**Screening of crystals of space group P3m1 by maximum zone-centre phonon frequency without LO shift**

Calculations with rev-vdW-DF2 in CP2K 2026.2 were made, one candidate at a time, to find which of 11 crystals of space group P3m1 had a maximum zone-centre phonon frequency without LO shift of 574 cm⁻¹ within 10 cm⁻¹.

Values of the mean nearest-neighbour distance from earlier calculations are given below for all candidates.

| candidate | mean nearest-neighbour distance (Å) |
|---|---|
| HfTiS4 | 2.49 |
| TiSeS | 2.47 |
| Ag2PbBiI | 2.99 |
| ScInN2 | 2.12 |
| MoSeS | 2.48 |
| ZnCd3S4 | 2.48 |
| TaPtSnS6 | 2.49 |
| SiGe | 2.40 |
| Ga2InAsP2 | 2.45 |
| GePbC2 | 2.07 |
| MoSnTe4 | 2.89 |

The choice was guided by earlier results for crystals of space group P3m1, in which a larger mean nearest-neighbour distance mostly went with a lower maximum zone-centre phonon frequency without LO shift. ScInN2 came first and gave a maximum zone-centre phonon frequency without LO shift of 557 cm⁻¹. Being too low, the result pointed to a smaller mean nearest-neighbour distance. GePbC2 (2.07 Å) was calculated next and gave 569 cm⁻¹. Its result matched 574 cm⁻¹ within the tolerance, which made it the crystal looked for.